Among 11 crystals of 5 elements, the aim was to find one with a band gap of 2.6 eV within 0.3 eV. The band gap was calculated for one candidate at a time with GLLB-SC in GPAW 26.7.0. Before the properties were calculated, each structure had been relaxed at the r2SCAN level. The search was guided by the known mean atomic mass of each candidate, given in the table below.

| candidate | mean atomic mass (u) |
|---|---|
| Na4Ag4Te2SeS (I4mm) | 74.1 |
| MgSiGeSnN4 (Cm) | 37.5 |
| CsKSnH6O6 (R3) | 26.2 |
| Zn2Cd2TeSe2S (Pmm2) | 84.1 |
| Ba2SrSi6N2O12 (P3) | 32.6 |
| MgZnCd2Hg2Te6 (C2) | 123.4 |
| Zn3Cd3Te4SeS (Pm) | 96.2 |
| BaAlBO3F2 (P-62c) | 32.6 |
| AlGaIn2AsP3 (Amm2) | 61.8 |
| MgCdSi2As2P2 (C2) | 50.6 |
| Mg2ZnCdSeS3 (Cm) | 50.2 |

Candidates were selected using the trend found earlier for crystals of 5 elements: a higher mean atomic mass mostly came with a smaller band gap. The initial candidate, Ba2SrSi6N2O12, gave a band gap of 8.2 eV. Since the value exceeded the target, the next candidate had a higher mean atomic mass. This was Zn2Cd2TeSe2S (84.1 u), which gave 1.4 eV. A linear estimate from the two most recent results put the target near a mean atomic mass of 75.0 u. The closest remaining candidate was Na4Ag4Te2SeS, with 74.1 u, which yielded 1.2 eV. With Na4Ag4Te2SeS, the value departed from the target, contrary to the guide. Since the mean atomic mass was evidently not the only influence, more candidates were tried. The next candidate, AlGaIn2AsP3, was chosen for its lower mean atomic mass of 61.8 u, because the previous value was too low. It gave 1.5 eV. As the last result was too low, the search moved to a lower mean atomic mass and took MgCdSi2As2P2 (50.6 u), giving 2.4 eV. This crystal was therefore the one sought, and the search ended.